Which of 8 crystals of three elements has a band gap of 1.74 eV, within 0.20 eV? To answer this, PBE+D4 calculations in CP2K were run for one candidate at a time. The calculations used structures relaxed beforehand with PBEsol.

Each candidate's mean atomic mass was available in advance and is tabulated here.

| candidate | mean atomic mass (u) |
|---|---|
| NaLi2F3 (P2/m) | 15.6 |
| ZnGa2Se4 (I-4) | 74.4 |
| In6PN5 (P3m1) | 65.8 |
| NaLiCl2 (Amm2) | 25.2 |
| CaLaCd2 (Heusler) | 101.0 |
| GaInSb2 (R3m) | 107.0 |
| Zn2SiO4 (spinel) | 31.8 |
| Ga3InAs4 (Pm) | 78.0 |

The search drew on earlier results for crystals of three elements, in which a higher mean atomic mass mostly coincided with a smaller band gap.

For NaLiCl2, the first candidate, the result was 4.96 eV.

Above target, so the search moved to a higher mean atomic mass: In6PN5 (65.8 u) gave 0.00 eV.

Below target, so the search moved to a lower mean atomic mass: Zn2SiO4 (31.8 u) gave 2.59 eV.

After three runs, no crystal was found. The results and the search rule placed the mean atomic mass of the wanted crystal between 31.8 u and 65.8 u, and none of the remaining candidates lay in that interval. The nearest value came from Zn2SiO4, with 2.59 eV.